To find which of 11 crystals that contain aluminium has a bulk modulus of 74.7 GPa within 5.0 GPa, calculations with r2SCAN in VASP 6.6.1 were carried out candidate by candidate.

The following table gives the formation energy of the candidates, taken from earlier calculations.

```
candidate,structure,formation energy (eV/atom)
Al3Pd5,Cmmm,-0.844
Al4Sb3P,P-43m,-0.326
Al4CN2O,I-42m,-1.560
AlInO3,R3c,-2.564
AlIn2As3,I-4m2,-0.457
Al4SbAs2P,P-42m,-0.521
AlGaIn2Sb4,Pmm2,-0.228
NbAlO4,P2/c,-3.139
TiAlNi2,Heusler,-0.650
AlInAs2,P-4m2,-0.500
Al4SbAs2P,P3m1,-0.510
```

Among crystals that contain aluminium, a higher formation energy has been found in earlier results to go mostly with a lower bulk modulus, and the choice of candidates was guided accordingly.

The search was begun with AlIn2As3, for which 63.9 GPa was obtained. A crystal with a lower formation energy was needed after this low value, and TiAlNi2, at −0.650 eV/atom, was calculated, giving 181.2 GPa. A straight line through the last two results indicates a formation energy near −0.475 eV/atom. Among those left, AlInAs2 (−0.500 eV/atom) is nearest and gave 67.3 GPa. This result is too low, so a candidate with a lower formation energy was taken next: Al4SbAs2P (P-42m), with a formation energy of −0.521 eV/atom. It gave 73.0 GPa. With 73.0 GPa, Al4SbAs2P (P-42m) lies within the tolerance of the target. The search required four runs.